## Identifying a crystal with the target band gap among crystals of space group P2_1/m that contain sulfur

We search 13 crystals of space group P2_1/m that contain sulfur for a band gap of 0.598 eV, within 0.100 eV, with one LDA calculation in SIESTA per candidate.

Previously calculated volumes per atom of the candidates are given in the table below.

```
candidate  volume per atom (Å³)
ZrHfS4                     18.9
PbSO3                      13.7
TiSeS                      18.8
HfS3                       19.0
MoSnS4                     19.2
SnSeS                      23.0
PtSeS                      18.3
Mo2SeS3                    17.8
ZrTe2S                     24.6
In2SeS                     23.3
WSnS4                      19.3
BaSO3                      15.1
GeSeS                      20.1
```

For crystals of space group P2_1/m that contain sulfur, earlier results indicate that the band gap is mostly smaller where the volume per atom is larger. This guides the choice.

We start with SnSeS, whose band gap comes out as 0.349 eV. Being too low, the result calls for a smaller volume per atom. GeSeS, with 20.1 Å³, gives 0.000 eV. Contrary to the rule of thumb, the result moved away from the target with GeSeS. Factors other than the volume per atom play a role, and we go on. Since the result is too low, we turn to a smaller volume per atom and take TiSeS (18.8 Å³). It gives 0.000 eV. The value falls short of the target, so Mo2SeS3, with a smaller volume per atom of 17.8 Å³, comes next and gives 0.632 eV. This crystal matches the target of 0.598 eV within tolerance and is the one sought, found after four runs.